The aim is to find the pressure that brings the mean nearest-neighbour distance of NiSi (Pnma) to 2.275 Å with a tolerance of 0.001 Å. Calculations are carried out at the SevenNet-l3i5 level in SevenNet. The search is restricted to the discrete settings 0, 3, 6 and 12 GPa.

The first calculation, at 0 GPa, gives 2.287 Å.

The present value is too high. Because pressure usually brings the atoms closer together, the appropriate next setting is 6 GPa, and this yields 2.275 Å.

Agreement with 2.275 Å is thus achieved within the tolerance, concluding the search after two runs.